This search looks for the number of layers at which WS2 (P6_3/mmc) reaches an ionisation energy of 5.88 eV, within 0.03 eV. I ran the calculations with HSE06@PBE in GPAW 26.7.0. I took the structures from an earlier relaxation at the rev-vdW-DF2 level. The available settings are limited to 1, 2, 3 and 4 layers, and I have no runs at any other value.

The first run, at 4 layers, gave 5.36 eV.

I started at the end of the available range and got a value that was too low. That leaves only the settings on one side, and I continued with 2 layers, which gave 5.55 eV.

The last step went the right way but not far enough, so I ran 1 layer next. It gave 5.87 eV.

The result lies within the tolerance of the target, so no further runs are needed.